## Finding the biaxial strain in the (0001) plane that gives Al2AsP (R3m) the band gap we want

Suppose we want the band gap of Al2AsP (R3m) to be 1.345 eV, give or take 0.010 eV. What biaxial strain in the (0001) plane is needed? Calculations with PBE, using CP2K 2026.2, will tell us. We are limited to a fixed set of settings here, namely -1.5, -0.75, 0, +0.75 and +1.5 %, so no other values can be chosen.

We begin at 0 %, which gives 1.493 eV. Too high, then. One run alone does not show the direction, so we also run at +0.75 %, which gives 1.547 eV. Using a linear estimate based on the last two runs, the target should lie at about -2.06 %. We try -1.5 %, the nearest available setting, which gives 1.344 eV. This is near enough to 1.345 eV, so we stop after three runs.

The runs discussed above are collected in the table below, in the order in which they were carried out.

| strain (%) | band gap (eV) |
|---|---|
| 0 | 1.493 |
| 0.75 | 1.547 |
| -1.5 | 1.344 |